## Picking a crystal with a set band gap from crystals of space group C2

Among 12 crystals of space group C2, we look for one with a band gap of 1.5 eV, within 0.1 eV, calculating each candidate separately with r2SCAN in the unnamed plane-wave code. For each candidate, the formation energy is already available from earlier calculations.

\begin{tabular}{lr}
\hline
candidate & formation energy (eV/atom) \\
\hline
Mg2Cd2HgTeSe4 & -0.8716 \\
Cd2Si2AsP3 & -0.2666 \\
Cu2B2SeS3 & -0.3882 \\
In2Ag2TeSe3 & -0.4888 \\
Lu4SO5 & -3.4947 \\
Lu4S5O & -2.5101 \\
SnC3O8 & -1.0885 \\
Si2GeO6 & -2.5918 \\
Al2Ga2InSb4As & -0.2704 \\
Cd2Ge2As3P & -0.1568 \\
Ga3InB2P6 & -0.3312 \\
ZrNiSi2Ge2 & -0.0094 \\
\hline
\end{tabular}

The choice here is guided by earlier results for crystals of space group C2: a higher formation energy mostly comes with a smaller band gap.

First in line is In2Ag2TeSe3, with a calculated value of 0.4 eV. To bring the value up, the search moves to a lower formation energy. With -1.0885 eV/atom, SnC3O8 is chosen, and it gives 3.7 eV. A linear estimate from the last two results places the target near a formation energy of -0.6887 eV/atom. The closest remaining candidate is Mg2Cd2HgTeSe4 (-0.8716 eV/atom), which yields 1.4 eV. The result is close enough to 1.5 eV, so this crystal is the one the search was looking for.